At which pressure does the band gap of MgHgS2 (P-4m2) come to 1.154 eV, within 0.008 eV? I settle this with PBEsol calculations in VASP 6.6.1. The set of settings I can compute is fixed to 0, 1, 2 and 4 GPa, and no other setting can be checked.

I begin with a run at 1 GPa and obtain 1.118 eV.

With the value below the target and only one run done, I probe at 2 GPa. The result is 1.156 eV. The result lies within the tolerance. I end the search after two runs.